Goal for Rh3Mo2 (P-3m1): find the pressure at which its mean nearest-neighbour distance reaches 2.631 Å, within 0.002 Å. We calculate this with PBEsol in VASP. The available settings are limited to 0, 5, 10, 15 and 20 GPa, and the answer must be sought among these.

First run at 0 GPa: 2.666 Å. With the value too high and knowing that pressure usually brings the atoms closer together, we step over to 5 GPa. That run gives 2.653 Å. The linear estimate says about 13.5 GPa. We ran the nearest available setting, 15 GPa, and got 2.630 Å. That matches 2.631 Å within the tolerance. Search finished.

For the record, every run described so far is listed below in the order it was done.

| pressure (GPa) | mean nearest-neighbour distance (Å) |
|---|---|
| 0 | 2.666 |
| 5 | 2.653 |
| 15 | 2.630 |